The refractive index of crystals of space group C2/m and the closest match to a target

Among 8 crystals of space group C2/m, which one reaches a refractive index of 2.359 within 0.004? r2SCAN calculations in the unnamed code test one candidate at a time.

Each candidate's band gap, as found in earlier calculations, appears in the table below.

\begin{tabular}{lr}
\hline
candidate & band gap (eV) \\
\hline
Ca2LaTaO6 & 3.94 \\
NbAlO4 & 4.04 \\
YNbO4 & 3.84 \\
MgZn4O5 & 2.09 \\
Y2ScAu3O6 & 2.76 \\
HfGeO4 & 4.26 \\
MgC2 & 2.79 \\
LuNbO4 & 3.76 \\
\hline
\end{tabular}

Earlier results for crystals of space group C2/m show that those with a larger band gap mostly have a lower refractive index. This guides the choice among the candidates. The first candidate is LuNbO4, with a refractive index of 2.014. Since the value lies below the target, Y2ScAu3O6 is chosen next for its smaller band gap of 2.76 eV. It yields 2.359. This is the crystal that was looked for, and the search stops here.